## Finding the pressure at which Zr4WSi5 (R-3m) reaches a target density

The question addressed here is which pressure brings the density of Zr4WSi5 (R-3m) to 6.095 g/cm³, to within 0.010 g/cm³, and it is answered by a series of r2SCAN calculations with the unnamed code. Only the settings 0, 2, 4 and 6 GPa are admissible in the runs, which means that the search proceeds over these values alone.

At 2 GPa, the starting point of the search, the result is 6.181 g/cm³. As the current result is too high and pressure raises the density, the search continues on the side this indicates, with 0 GPa. That run gives 6.089 g/cm³. Since this falls inside the tolerance, the search ends, after two runs in total.